Using Quantum ESPRESSO 7.5 with PBE, we search for the pressure giving SrF2 (fluorite) a change in volume per atom of −5.36 %, within 0.30 %. Runs can only be done at 2, 4, 6 and 8 GPa.

At 8 GPa, the first result is −9.40 %. Since the opening run used a limiting setting and its value was too low, only one side is left to try. Running 4 GPa next gives −5.32 %. The target of −5.36 % is thus met within the tolerance after two runs.